At what volume per atom does TaAs (rock salt) have a pressure of 10.3 GPa, within 0.8 GPa? This is determined by calculation, using PBE in the unnamed plane-wave code. For this study, calculations are possible at 17.247, 17.521, 17.886, 18.616 and 18.981 Å³ and at no other setting.

The first run, at 17.521 Å³, gives 6.9 GPa. The result stands too low, and a smaller volume means a higher pressure. On that basis 17.247 Å³ is chosen next and gives 9.9 GPa. That is close enough to the target, and the search stops at this point.